### Density across crystals that contain antimony

There are 10 crystals that contain antimony to choose from. We want one whose density is 3.151 g/cm³, to within 0.100 g/cm³. The density is calculated for each candidate in turn, with MACE at the MACE-MPA-0 level. We list the mean atomic mass of each candidate, which is already known.

| candidate | mean atomic mass (u) |
|---|---|
| Al3Ga4InSb8 (P1) | 90.5 |
| ZrCdSb2 (P3m1) | 111.8 |
| ZnSiSbP (I2_12_12_1) | 61.5 |
| GaB3SbAs3 (Pmm2) | 56.1 |
| In3Sb2As (Cmc2_1) | 110.5 |
| Mg2SbCl (R3m) | 51.5 |
| AuSn2Sb2 (Aea2) | 135.6 |
| Li3Sb (I4/mmm) | 35.6 |
| PbSbAsO6 (P-31c) | 55.5 |
| GaGe2Sb3Se8 (C222) | 86.6 |

In earlier results for crystals that contain antimony, candidates whose mean atomic mass is higher mostly have a density that is higher. We rely on this when choosing.

The search begins with In3Sb2As, which gives 5.423 g/cm³. This is too high. So we pick a crystal with a lower mean atomic mass: GaB3SbAs3, at 56.1 u. It gives 5.430 g/cm³. GaB3SbAs3 went the wrong way. The mean atomic mass alone does not decide the outcome. Since the value is too high, we look for a lower mean atomic mass. Mg2SbCl has 51.5 u. It gives 3.208 g/cm³. The result is close enough to the target. So this crystal is the one we wanted.